In this search, the setting that changes is the strain along [11-20] under uniaxial stress, and the goal is a volume per atom of 23.56 Å³ for LaZnAg (P-6m2), within 0.01 Å³. All runs use PET-MAD-S 1.6 in UPET. It helps to keep in mind that the calculations cover just -1, 0, +1 and +2 %, and nothing beyond these settings.

We begin at +1 %, which gives 23.49 Å³. Since the result lies below the target and one run says nothing about the trend, a second run follows at −1 %. The result is 23.56 Å³. This result is within the tolerance, which brings the search to an end.